Screening films that contain germanium for a target work function

Among 8 films that contain germanium, which one has a work function equal to 4.08 eV, to within 0.03 eV? We answer this by calculating the work function of candidates in turn, using PBEsol in VASP 6.6.1.

We begin with the mean nearest-neighbour distance of each candidate, known from previous calculations and set out below.

```
candidate          crystal structure                     film  mean nearest-neighbour distance (Å)
Ga2Pt2Ge(0001)                     –  10 Å, Ge at the surface                                 2.57
TiPtGe2(010)                  Pmc2_1                   12.9 Å                                 2.52
Hf2Ge(101)                    I4/mcm                   10.2 Å                                 2.73
LaMgAl4Ge4(11-20)                  –   8 Å, Mg at the surface                                 2.61
MgMn2GaGe2(001)                    –  13 Å, Ga at the surface                                 2.57
Ti2Pt2SiGe(11-20)                R3m                    6.2 Å                                 2.47
TaMoSi2GeC(100)                    –    8 Å, C at the surface                                 2.24
NiGe(001)                       Pnma                    8.6 Å                                 2.33
```

Among films that contain germanium, a larger mean nearest-neighbour distance has mostly gone with a smaller work function in earlier results, and this guides which candidate to try.

Starting with TiPtGe2(010), the calculation gives 4.88 eV. That is too high, so we turn to a crystal with a larger mean nearest-neighbour distance: Hf2Ge(101), whose mean nearest-neighbour distance is 2.73 Å. It gives 3.60 eV. Drawing a straight line through the two most recent results, we expect the target near a mean nearest-neighbour distance of 2.65 Å. The closest remaining candidate is LaMgAl4Ge4(11-20), at 2.61 Å, which yields 4.08 eV. This crystal is therefore the one we wanted, found after three runs.